# Matching a wanted surface energy among films that contain indium

Here the question is which crystal among 11 films that contain indium reaches a surface energy of 1.089 J/m², within 0.020 J/m². We calculate the surface energy candidate by candidate with PET-OMAD-S in UPET 0.3.1.

The following table shows the mean nearest-neighbour distance for each candidate, as obtained in earlier calculations.

<table>
<tr><th>candidate</th><th>crystal structure</th><th>film</th><th>mean nearest-neighbour distance (Å)</th></tr>
<tr><td>InCd(110)</td><td>P4/nmm</td><td>8.9 Å</td><td>3.095</td></tr>
<tr><td>InCuTe2(010)</td><td>C2/m</td><td>8.3 Å</td><td>2.697</td></tr>
<tr><td>InP(110)</td><td>zinc blende</td><td>6.3 Å</td><td>2.525</td></tr>
<tr><td>Al2InAs3(11-20)</td><td>P3m1</td><td>8.2 Å</td><td>2.473</td></tr>
<tr><td>GaInSbAs(11-20)</td><td>P3m1</td><td>4.4 Å</td><td>2.515</td></tr>
<tr><td>Ba2InBi(110)</td><td>Amm2</td><td>3.6 Å</td><td>3.234</td></tr>
<tr><td>Al2Ga2InAs5(11-20)</td><td>R3m</td><td>6.1 Å</td><td>2.464</td></tr>
<tr><td>GaIn2Te2Se(11-20)</td><td>P3m1</td><td>6.3 Å</td><td>2.781</td></tr>
<tr><td>Ga2InAu2(0001)</td><td>P6_3/mmc</td><td>19.7 Å</td><td>2.629</td></tr>
<tr><td>GaInAs2(11-20)</td><td>R3m</td><td>6.3 Å</td><td>2.513</td></tr>
<tr><td>ScInN2(001)</td><td>I4_1/amd</td><td>4.5 Å</td><td>2.188</td></tr>
</table>

We can guide the search with a trend seen in earlier results for films that contain indium: where the mean nearest-neighbour distance is larger, the surface energy is mostly lower.

1. The first candidate is Al2InAs3(11-20), and the calculation gives 0.644 J/m².
2. Since we are below the target, the next candidate should have a smaller mean nearest-neighbour distance. We choose ScInN2(001), whose mean nearest-neighbour distance is 2.188 Å, and get 1.075 J/m².

With this result the search is over, because this crystal is the one being sought.